Problem: find one of 11 crystals that contain titanium with a density of 5.66 g/cm³, allowing 0.10 g/cm³. Calculations use PBEsol in VASP, one candidate at a time. Known values of the mean atomic mass for the candidates are as follows.

| candidate | mean atomic mass (u) |
|---|---|
| TiInAgPd (F-43m) | 94.2 |
| NaTi2BiO6 (Fm-3m) | 42.4 |
| Ti2Nb2CN3 (I4/mmm) | 41.9 |
| TiTaSi4 (C2/m) | 56.9 |
| K2TiMoO6 (P4/mmm) | 31.8 |
| TiGe (P6_3/mmc) | 60.2 |
| Ti2NbMoSi4 (Pmm2) | 49.6 |
| TiTe2 (CdI2 type) | 101.0 |
| TiNb3N2 (Imm2) | 59.1 |
| Ti3AlN2 (P6_3/mmc) | 33.1 |
| TiAlO3 (R-3) | 24.6 |

In earlier results for crystals that contain titanium, crystals with a higher mean atomic mass mostly have a higher density. This rule, which applies to crystals that contain titanium, directs the search.

The first run concerns Ti3AlN2 and gives 4.71 g/cm³. This is too low, so a crystal with a higher mean atomic mass is tried next: Ti2NbMoSi4, whose mean atomic mass is 49.6 u. It gives 5.62 g/cm³. Since this agrees with the target 5.66 g/cm³, the crystal sought has been found.